## Screening crystals that contain aluminium by mean nearest-neighbour distance

I searched 13 crystals that contain aluminium for a mean nearest-neighbour distance of 2.532 Å, allowing 0.010 Å. The calculations were made with WC in GPAW 26.7.0, one candidate after another. The mean atomic mass is already known for every candidate and is listed below:

```
candidate	structure	mean atomic mass (u)
AlInS3	R3c	47.6
AlAgTe2	P3m1	97.5
AlGaSbP	P3m1	62.4
Al2PtIr	P4/mmm	110.3
Ti2AlW	P4/mmm	76.6
Al2SbAs	P-4m2	62.7
V3Al	Pm-3n	45.0
AlGaS3	R32	38.6
AlAg	Pmma	67.4
AlGaAsP	P3m1	50.7
MgAl3Si8	R-3m	27.5
TaAl2Cu	I4/mmm	74.6
Al2GaInN4	P-42m	36.8
```

In earlier results for crystals that contain aluminium, the mean atomic masses and mean nearest-neighbour distances mostly rise together, a higher mean atomic mass going with a larger mean nearest-neighbour distance. I used this when choosing among the candidates.

I began with TaAl2Cu, whose mean nearest-neighbour distance came out as 2.674 Å. As the value was too high, I moved to Al2SbAs, whose mean atomic mass of 62.7 u is lower. It gave 2.532 Å. That result identifies the crystal I was looking for, and no further candidates were examined.